# A hunt through crystals that contain aluminium for a given band gap

This search runs through 9 crystals that contain aluminium, one r2SCAN calculation in GPAW at a time, until a band gap of 0.6 eV, within 0.1 eV, turns up. The atomic positions and cell shapes are relaxed beforehand with PBE.

The mean atomic mass of every candidate is already known, as the table below lists.

```
candidate  structure  mean atomic mass (u)
AlGaBSb3      C222_1                    79
AlP         wurtzite                    29
Al2InN3       Cmc2_1                    35
Al4Sb2AsP       Fmm2                    57
ScAlO3           R3c                    24
AlGaSbP         Pmm2                    62
Al3As2P         Imm2                    44
Al3Ni2Ru       P-3m1                    50
AlGaIn2N4       P3m1                    48
```

Among crystals that contain aluminium, a higher mean atomic mass mostly goes with a smaller band gap, according to earlier results. The search uses this to pick its next candidate. Al3As2P goes first, with a band gap of 1.8 eV. Since the value lies above the target, we choose Al4Sb2AsP for its higher mean atomic mass, 57 u. Its result is 1.2 eV. To bring the value down, we try AlGaSbP, with a mean atomic mass of 62 u, which is higher. It returns 0.5 eV. The result meets the target of 0.6 eV, so this crystal is the answer.